Target effective hole mass among crystals of space group R3

A crystal with an effective hole mass of 0.581 mₑ, within 0.100 mₑ, is sought among 12 crystals of space group R3. One candidate at a time is calculated with PBE in GPAW 26.7.0.

Earlier calculations provide the minimum direct gap for every candidate. The following table collects these values.

| candidate | minimum direct gap (eV) |
|---|---|
| GaIn2BiSe6 | 0.93 |
| AlGa5As6 | 0.37 |
| Ag6BiSbSe6 | 1.21 |
| Al8AsP7 | 0.90 |
| Ba3Mg2HgB3O9F3 | 2.89 |
| Si5SnC6 | 2.67 |
| Ba3Mg2CdB3O9F3 | 3.65 |
| HfFe2PbO6 | 0.98 |
| MgSn2PbO6 | 2.26 |
| K3SI | 1.79 |
| HfZn2SiO6 | 3.28 |
| Ba3Mg2ZnB3O9F3 | 4.12 |

We rely on a trend found in earlier results for crystals of space group R3. A larger minimum direct gap there mostly comes with a larger effective hole mass. This trend informs which candidate to try.

The first calculation, for Ba3Mg2HgB3O9F3, gives 2.783 mₑ.

The value lies above the target. The next choice is AlGa5As6, with a smaller minimum direct gap of 0.37 eV. It gives 0.078 mₑ.

A linear estimate gives a minimum direct gap of about 0.84 eV. Among the remaining candidates, Al8AsP7 comes closest at 0.90 eV. It gives 0.295 mₑ.

A linear estimate from the last two results places the target near a minimum direct gap of 1.60 eV. The closest remaining candidate is K3SI, at 1.79 eV, which gives 1.716 mₑ.

A straight line through the last two results puts the target at a minimum direct gap of about 1.08 eV. Of the remaining candidates, HfFe2PbO6 comes nearest, with 0.98 eV. It gives 1.851 mₑ.

The rule of thumb fails for HfFe2PbO6, whose result moved away from the target. The minimum direct gap does not account for everything. Since the value is too high, GaIn2BiSe6 is taken next for its smaller minimum direct gap of 0.93 eV. The result is 0.581 mₑ.

This crystal meets the target within the tolerance. The search is complete.